Target electron affinity within films that contain tin

Which of 13 films that contain tin has an electron affinity of 3.591 eV within 0.100 eV? Electron affinity is calculated one candidate at a time with PBE in VASP. Crystal structures relaxed with PBEsol before these calculations. Each candidate's band gap is already known from earlier calculations:

| candidate | crystal structure | film | band gap (eV) |
|---|---|---|---|
| SiGeSnN4(010) | P2_1/m | 7.8 Å | 0.3 |
| Sn3Se2S(10-10) | P-3m1 | 14.4 Å | 0.2 |
| GeSnTeSe(010) | Cm | 4.2 Å | 0.7 |
| SnSO(001) | P2_13 | 5.7 Å | 0.6 |
| Si3Ge3SnC(010) | Cm | 3.8 Å | 0.7 |
| Si2Sn(101) | I4_1/amd | 4.0 Å, H-capped | 1.2 |
| SiGeSn2(11-20) | R3m | 8.6 Å, H-capped | 0.9 |
| Ge2SnO6(001) | C2/c | 8.0 Å | 1.1 |
| Ge3Sn2Te3Se2(010) | Cm | 4.2 Å | 0.5 |
| SnO2(001) | P4_2/mnm | 8.0 Å | 0.6 |
| SnC(10-10) | P6_3mc | 12.3 Å, H-capped | 1.5 |
| Sn5Se4S(11-20) | R-3m | 8.4 Å | 0.7 |
| Si3Ge2Sn(11-20) | P3m1 | 8.1 Å, H-capped | 1.2 |

Previous results for films that contain tin mostly pair a larger band gap with a smaller electron affinity, and candidates are chosen accordingly.

1. Starting with GeSnTeSe(010): electron affinity 3.843 eV.
2. Above the target, so a larger band gap is tried next. SiGeSn2(11-20), at 0.9 eV, gives 3.571 eV.

Match found after two runs: this crystal meets 3.591 eV within tolerance.